We seek the thickness of a film with (001) faces that brings the ionisation energy of MgSiO3 (C2/m) to 6.100 eV, within 0.004 eV, using PBEsol calculations in Quantum ESPRESSO. Given: calculations can be carried out at 5.5, 11, 16.5 and 22.1 Å and at no intermediate or further setting.

First run, at 5.5 Å: 6.465 eV. Since the first run already sat at an end of the range and came out too high, every remaining candidate lies on one side of it. Next: 11 Å. Result: 6.145 eV. The step helped but fell short. Going further, to 16.5 Å, gives 6.099 eV. The result lies within the tolerance around the target 6.100 eV. The search stops after three runs.